**Lattice parameter b of CdSnAs2 (I-42d) as a function of share of Sn replaced by Ge**

The task is to find the share of Sn replaced by Ge at which the lattice parameter b of CdSnAs2 (I-42d) reaches 8.6811 Å, within 0.0100 Å. r2SCAN calculations in VASP provide the answer. The available runs cover 0, 25, 50, 75 and 100 % and no settings in between.

The first run, at 50 %, gives 8.5858 Å. Too low. Since one point does not fix the direction, a second run at 75 % follows and yields 8.5341 Å. A straight line through the last two runs reaches the target at about 4 %. The nearest available setting is 0 %, which gives 8.7053 Å. Since the results at 0 % and 50 % bracket the target, we try 25 %, which lies in between, and get 8.6488 Å. No setting meets the tolerance. The target of 8.6811 Å lies between the results for the neighbouring settings 0 % and 25 %, but neither result comes close enough. The nearer one is 0 %, with 8.7053 Å, and a straight line between the two results reaches the target at about 11 %.